We have 15 crystals that contain hafnium and want one with a Drude plasma energy of 3.72 eV, give or take 0.10 eV. The Drude plasma energy is obtained from PBEsol calculations in VASP, for one candidate after another.

From earlier calculations, the candidates have these values of Fermi velocity:

| candidate | structure | mean Fermi velocity (×10⁵ m/s) |
|---|---|---|
| Hf2GaC | R-3m | 6.1 |
| Hf2AlC | R-3m | 5.5 |
| ScHfN2 | R-3m | 8.8 |
| Hf2Hg | I4/mmm | 3.7 |
| HfCd3 | I4/mmm | 4.5 |
| ZrHfB2 | P4/mmm | 6.6 |
| HfNbGe2 | P4/mmm | 4.0 |
| HfTiC2 | P4/mmm | 5.3 |
| HfMoN | P3m1 | 5.8 |
| HfNbC2 | R-3m | 6.4 |
| HfTi3 | Imm2 | 2.6 |
| HfTaMo2 | P4/mmm | 4.9 |
| HfTaCN | R3m | 7.8 |
| ZrHfCN | R3m | 8.5 |
| Hf2Pd | I4/mmm | 4.8 |

In earlier results for crystals that contain hafnium, candidates with a higher Fermi velocity have mostly had a higher Drude plasma energy, which points the search in a useful direction.

We calculate Hf2Hg first and obtain 4.13 eV. That is too high, so next we take a crystal with a lower Fermi velocity: HfTi3, whose Fermi velocity is 2.6 ×10⁵ m/s. It gives 3.78 eV. Since the result lies within the tolerance, this is the crystal sought and no further candidates need checking.